Target: a mean nearest-neighbour distance of 1.631 Å (within 0.001 Å) for SiO2 (Fd-3m). The biaxial strain in the (110) plane is varied and each setting is calculated with PW91 in SIESTA. The answer is limited to the computed settings, which are -2, -1, 0, +1 and +2 %.

The search begins at 0 % with a result of 1.625 Å. The value so far is too low. Since stretching a crystal usually moves its atoms apart, the next run uses +2 %, which gives 1.637 Å. Drawing a straight line through the last two runs puts the target near +1.0 %. The closest available setting is +1 %, which gives 1.631 Å. The result meets the target of 1.631 Å within the tolerance. The search is complete.